This search goes through 9 crystals of space group P-42m that contain selenium one at a time, calculating the band gap with PBE in GPAW 26.7.0, until one reaches 2.05 eV within 0.08 eV.

The volume per atom of each candidate is known from earlier calculations:

```
candidate     volume per atom (Å³)
Li3PSe2S2                    21.73
NaLi2ZrCuSe4                 26.85
NaLi2CuMoSe4                 25.74
Zr3HfSe8                     24.06
Zr2HfTiSe8                   23.56
NaLi2TiCuSe4                 25.28
NaLi2HfCuSe4                 26.73
Zn4TeSe2O                    21.53
Zn4TeSeO2                    18.37
```

Previous results suggest that, for crystals of space group P-42m that contain selenium, the band gap is mostly larger where the volume per atom is larger. Candidates are picked with this in mind.

1. Starting with Zr3HfSe8: 0.49 eV.
2. The value falls short, so we pick NaLi2ZrCuSe4, with a larger volume per atom of 26.85 Å³. Result: 2.07 eV.

This crystal meets the target of 2.05 eV, so no further candidates need checking.